You want to know what share of Si replaced by Ge brings the lattice parameter c of Zr2TiPdSi4 (Pm) to 6.5989 Å, give or take 0.0020 Å. I find out with r2SCAN in VASP. I can run the calculations at 0, 6.25, 12.5 and 25 % and at no other settings.

At 12.5 %, the first run comes out at 6.6283 Å. That is too high, and one run does not tell me which way to go, so I make a second run at 6.25 %. It gives 6.6141 Å.

The step helps but falls short, so 0 % is next. It gives 6.5975 Å. This meets the target 6.5989 Å within the tolerance, so no further runs are needed. Interpolating between the results, I estimate exactly 6.5989 Å at about 0.53 %.